The question was which of 10 crystals that contain tantalum reaches a maximum zone-centre phonon frequency without LO shift of 354 cm⁻¹ within 20 cm⁻¹, and we answered it by calculating one candidate at a time with PET-OMat-S in UPET. The mean nearest-neighbour distance of every candidate is available from earlier calculations and is collected here.

```
candidate    structure  mean nearest-neighbour distance (Å)
TiTaSi2Ge2        F222                                 2.59
TaAlMoC         P6_3mc                                 2.30
K3TaBi2O9       P4/mmm                                 2.24
Ta5NbPtIr         Pmm2                                 2.65
TaNi            P4/nmm                                 2.59
Na2Ta2P3Cl3       Amm2                                 2.60
Ta5NbC2N4           Cm                                 2.11
TaRuGePbO6       F-43m                                 2.16
Zr3Ta3Sb2         Pmm2                                 2.79
Ti2Ta2NiIr5       P4mm                                 2.67
```

Since crystals that contain tantalum with a larger mean nearest-neighbour distance have mostly shown a lower maximum zone-centre phonon frequency without LO shift in earlier results, the candidates are chosen with this in mind.

The search began with TaAlMoC, with a result of 633 cm⁻¹.

The result exceeds the target, so the next choice was Na2Ta2P3Cl3, with its larger mean nearest-neighbour distance of 2.60 Å. It gives 345 cm⁻¹.

The result falls within the tolerance, so this is the crystal the search was looking for.